The aim is to find the strain along [0001] under uniaxial stress at which Pb4SeS3 (R-3m) has a volume per atom of 27.33 Å³, to within 0.01 Å³. Each run uses PET-MAD-S 1.6 in UPET. Only the settings -2.4, -1.6, -0.8 and 0 % can be computed.

Starting at -2.4 %, the calculation returns 27.27 Å³. So far the result is too low. It is known that stretching a crystal usually gives it more volume. The search therefore moves to -1.6 %, which gives 27.33 Å³. With the target at 27.33 Å³, the result falls within the tolerance. The search therefore stops.